Our target is a Fermi velocity of 9.9 ×10⁵ m/s for Hg3Sb (Pmmm), with a tolerance of 0.1 ×10⁵ m/s. The setting we vary is the pressure, and each run uses SCAN in VASP. In this workflow the setting can take the values 0, 2, 4 and 8 GPa and nothing in between.

The search begins with a run at 0 GPa, which gives 9.3 ×10⁵ m/s. With the first result too low and the first setting already at the edge of the range, there is only one direction left to search. Running 4 GPa next gives 9.7 ×10⁵ m/s.

We moved in the right direction but are not there yet. Going further, to 8 GPa, gives 9.9 ×10⁵ m/s. This meets the target within the tolerance, and the search is complete after three runs.